Which pressure gives MgSn5O6 (Pm) a minimum direct gap of 0.94 eV, within 0.01 eV? Calculations with PBE+D3(BJ) in GPAW 26.7.0 will tell us. Here the choice is fixed in advance: a run is possible at 0, 2.5, 5 and 7.5 GPa and at no other setting.

Starting with 2.5 GPa, the result is 1.02 eV.

That's too high, and from one run we can't tell which way to move, so the next run is at 5 GPa. It gives 0.94 eV. That is within the tolerance, so we stop.